Our goal is a crystal with a band gap of 0.484 eV, allowing 0.040 eV either way. There are 12 crystals that contain selenium to choose from, and each calculation, done with LDA in FLEUR, covers one of them. The structures used here were relaxed beforehand with PBEsol. The candidates and their known mean atomic mass are as follows.

```
candidate   structure  mean atomic mass (u)
Mg3Te2Se        P-6m2                    68
Cd3Te2Se         Imm2                   112
Cd2SeS         P6_3mc                    84
ZnCdSeS          P3m1                    72
PdBiSe          P2_13                   131
ZnHgTeSe          R3m                   118
LiCoSeO           R3m                    40
HgSnTeSe         Pmm2                   131
AlCuSe2          R-3m                    62
CdCoSe2           R3m                    82
MgZn3Se2S2       P3m1                    55
CrSe        NiAs type                    65
```

For crystals that contain selenium, earlier results show the mean atomic mass and the band gap mostly moving in opposite directions, so a higher mean atomic mass suggests a smaller band gap. That guides our choice.

Starting with ZnHgTeSe, we get 0.000 eV. Since the result is too low, Cd2SeS comes next. Its mean atomic mass of 84 u is lower. The calculation gives 0.488 eV. That matches the target of 0.484 eV, so the search ends with this crystal.